Among 11 films that contain zinc, I looked for one with a band gap of 2.319 eV, within 0.090 eV. I calculated the band gap with PBE in GPAW 26.7.0, one candidate at a time.

The table below lists the mean nearest-neighbour distance of each candidate, taken from earlier calculations.

| candidate | crystal structure | film | mean nearest-neighbour distance (Å) |
|---|---|---|---|
| Zn2CdSeS2(100) | Imm2 | 4.0 Å | 2.323 |
| ZnCd2TeSe2(11-20) | P3m1 | 6.6 Å | 2.565 |
| ZnCd2S3(100) | I-4m2 | 4.1 Å | 2.377 |
| Zn2SeS(10-10) | P6_3mc | 3.4 Å | 2.295 |
| ZnS(110) | zinc blende | 3.9 Å | 2.266 |
| ZrHfZn2(110) | P4mm | 6.5 Å | 2.776 |
| ZnHg(001) | – | 8 Å, Zn at the surface | 2.724 |
| Sr2ZnPdSi6(010) | Cm | 6.6 Å | 2.620 |
| ZnCu(110) | CsCl type | 10.5 Å | 2.554 |
| ZnGeAs2(110) | I-42d | 8.1 Å | 2.440 |
| Zn4SeS3(010) | Cm | 9.8 Å | 2.327 |

The choice of candidates follows earlier results for films that contain zinc: there, those whose mean nearest-neighbour distance is larger mostly have a band gap that is smaller.

For the first candidate, Zn4SeS3(010), I obtained 2.163 eV. The result was below the target, so the next run was Zn2SeS(10-10), with its smaller mean nearest-neighbour distance of 2.295 Å. It gave 2.233 eV. Since this result is within the tolerance, I stopped here. This is the crystal the search was for.